Finding a specified elastic constant C11 among crystals with the hcp structure

This protocol describes a search through 10 crystals with the hcp structure for an elastic constant C11 of 112.3 GPa, within 10.0 GPa. The candidates are calculated one by one with VASP at the PBEsol level. We begin from values obtained in earlier calculations. The volume per atom of each candidate is shown below.

```
candidate,volume per atom (Å³)
Ni,10.40
Lu,27.91
Zr,22.48
Sc,23.65
La,34.47
Sr,52.35
Fe,9.79
Ti,16.68
K,70.95
Rb,86.61
```

For crystals with the hcp structure, earlier results indicate that the elastic constant C11 is mostly lower when the volume per atom is larger. The next candidate is chosen with this in mind.

For Ni, the first candidate, the elastic constant C11 is 371.5 GPa. The result is above the target. We therefore choose a candidate with a larger volume per atom, namely Sr (52.35 Å³), and obtain 21.3 GPa. From a linear estimate through the two most recent results, the target should lie at a volume per atom of about 41.45 Å³. The next candidate is La, with 34.47 Å³, and it gives 47.6 GPa. The result is below the target. We therefore choose a candidate with a smaller volume per atom, namely Sc (23.65 Å³), and obtain 106.9 GPa. That meets the target of 112.3 GPa, so the search stops with this crystal.